Controlling the density of states near the Fermi level of TaMoTe4 (P-6m2) with the biaxial strain in the (0001) plane: a worked exercise

The density of states near the Fermi level of TaMoTe4 (P-6m2) depends on the biaxial strain in the (0001) plane. We look for the biaxial strain in the (0001) plane at which it equals 0.668 states/eV per atom, within 0.007 states/eV per atom. All runs use rev-vdW-DF2 in VASP 6.6.1. Only the settings -2.4, -1.2, 0, +1.2 and +2.4 % are available for the calculations.

The first run is at 0 %. It gives 0.560 states/eV per atom.

The result is below the target. To learn which way the value moves, we run at -1.2 %. This gives 0.599 states/eV per atom.

A linear estimate from the last two runs gives about -3.3 %. The nearest setting we can use is -2.4 %. There the value is 0.669 states/eV per atom.

The tolerance is met. The search took three runs.